We look for the thickness of a film with (100) faces that brings the density of states near the Fermi level of RuB2 (Pmmn) to 0.39 states/eV per atom within 0.01 states/eV per atom, calculating with r2SCAN in VASP 6.6.1. We can perform runs at 4.3, 5.7, 7.1 and 8.6 Å, but at no other settings.

We begin at 5.7 Å, which yields 0.33 states/eV per atom. This is too low. One run does not show which way to move, so a second run is made at 7.1 Å. It gives 0.29 states/eV per atom. This went the wrong way. A run on the opposite side, at 4.3 Å, gives 0.39 states/eV per atom. This value satisfies the tolerance, so the protocol stops at this point.